The volume per atom of GaInAs2 (R-3m) should come to 21.480 Å³, within 0.030 Å³. Calculations in UPET 0.3.1 with PET-OMat-S show at which biaxial strain in the (0001) plane this happens. Runs are possible only at -1.6, -0.8, 0, +0.8 and +1.6 %.

Starting at 0 %, the calculation returns 21.584 Å³. The value so far is too high. Since stretching a crystal usually gives it more volume, the next run uses -1.6 %. It gives 21.376 Å³. The last two runs, joined by a straight line, point to about -0.80 %. The next run, at -0.8 %, the nearest available setting, gives 21.479 Å³. The result is close enough to the target of 21.480 Å³. The search stops here.